I am looking for a crystal among 9 crystals that contain rhodium whose density is 11.2 g/cm³, within 0.1 g/cm³. Each candidate is calculated in turn with PBEsol in the unnamed code. The candidates and their known mean atomic masses are:

```
candidate   structure  mean atomic mass (u)
Rh2Ge            Pnma                    93
MgRh        CsCl type                    64
Rh2Si            Pnma                    78
RhSi            P2_13                    65
Rh2S3        corundum                    60
AlRh        CsCl type                    65
RhSi           P2_1/c                    65
BeRh        CsCl type                    56
TiRh3      Cu3Au type                    89
```

Earlier results for crystals that contain rhodium show that those with a higher mean atomic mass mostly have a higher density. This guides the choice of the next candidate. The first candidate is MgRh, and its density comes out as 7.2 g/cm³. That is too low, so the next candidate should have a higher mean atomic mass: TiRh3, with 89 u. It gives 10.8 g/cm³. A linear estimate from the last two results gives a mean atomic mass of about 92 u. The closest remaining candidate is Rh2Ge (93 u). Its result is 11.3 g/cm³. With this, the crystal that meets the target of 11.2 g/cm³ is found, and the search ends.